Which of 10 crystals of space group R32 has a maximum zone-centre phonon frequency without LO shift of 662.2 cm⁻¹, within 20.0 cm⁻¹? The maximum zone-centre phonon frequency without LO shift is calculated with MACE-MPA-0 in MACE 0.3.16, one candidate at a time. For each candidate, the mean nearest-neighbour distance from earlier calculations is:

```
candidate  mean nearest-neighbour distance (Å)
Sc2TiBiO6                                2.010
CaHfAl2O6                                1.948
MgSiO3                                   1.854
LaYGa2O6                                 2.060
BaSc2SnO6                                2.069
Sc2SnPbO6                                2.055
Pd3Se2                                   2.554
GaInSe3                                  2.629
SrNbAl2O6                                1.971
BaZrAl2O6                                2.019
```

Among crystals of space group R32, those with a larger mean nearest-neighbour distance have mostly had a lower maximum zone-centre phonon frequency without LO shift in earlier results, and the search uses this.

BaZrAl2O6 is calculated first and gives 729.9 cm⁻¹. The value lies above the target, so LaYGa2O6 is chosen for its larger mean nearest-neighbour distance, 2.060 Å. It yields 671.6 cm⁻¹. That is close enough to the target, and this crystal is the one looked for.